# Screening germanium vacancies for a target defect formation energy

Using PBE in VASP 6.6.1, candidates from 8 germanium vacancies are calculated one after another to find a defect formation energy of 2.35 eV, within 0.30 eV.

From earlier calculations, the outward shifts of the neighbours of the candidates are as follows.

| candidate | crystal structure | defect | mean outward shift of neighbours (Å) |
|---|---|---|---|
| Si7Ge3 | R3m | Ge vacancy (site 3 of 3), cell of 29 atoms | -0.4 |
| Si5Ge2 | R-3m | Ge vacancy (next to 1 Ge and 3 Si), cell of 41 atoms | -0.3 |
| Hf2Ge | I4/mcm | Ge vacancy, −2% biaxial strain in the (001) plane, cell of 23 atoms | 0.0 |
| SiGe2Sn | P3m1 | Ge vacancy (site 2 of 4), cell of 31 atoms | -0.3 |
| Si6Ge7Sn | R3m | Ge vacancy (site 7 of 7), cell of 41 atoms | -0.6 |
| Li2GeTeO6 | R3 | Ge vacancy, cell of 39 atoms | 0.1 |
| Si3Ge3N8 | Pm | Ge vacancy (site 2 of 3), cell of 27 atoms | 0.0 |
| GeO2 | P4_32_12 | Ge vacancy, cell of 23 atoms | -0.3 |

Among germanium vacancies, a larger outward shift of the neighbours has mostly gone with a higher defect formation energy in earlier results. The choice of candidates follows this trend.

First in line is the Ge vacancy in Li2GeTeO6, whose defect formation energy is 10.52 eV.

This is too high, so a crystal with a smaller outward shift of the neighbours is next: the Ge vacancy in Si6Ge7Sn, with -0.6 Å. It gives 2.57 eV.

Thus the crystal being looked for is found after two runs.